## The mean nearest-neighbour distance across crystals that contain vanadium and how to hit a target

To find which of 10 crystals that contain vanadium has a mean nearest-neighbour distance of 1.8580 Å within 0.0200 Å, we run PET-OMat-S calculations in UPET, one candidate at a time. For guidance, the table below gives the known mean atomic mass of every candidate.

| candidate | structure | mean atomic mass (u) |
|---|---|---|
| TiVN2 | P-3m1 | 32 |
| VMnB8 | P2/m | 19 |
| Nb3VN4 | P-6m2 | 48 |
| TiVGe2 | Pmmm | 61 |
| VWO5 | I4mm | 45 |
| Ba2VPO6 | P4/mmm | 45 |
| VFeAs2 | P-3m1 | 64 |
| V12Si2GeSn | Fm-3 | 54 |
| YScV2O8 | I-4 | 30 |
| TiVCr4C4 | C2/m | 35 |

Among crystals that contain vanadium, earlier results indicate that the mean atomic mass and the mean nearest-neighbour distance tend to rise together. This is used to guide the choice.

Starting with V12Si2GeSn, the calculation gives 2.3955 Å. The last result is too high, which points to a crystal with a lower mean atomic mass. For YScV2O8, with 30 u, we get 1.8469 Å. It therefore matches the target of 1.8580 Å, and the search is complete.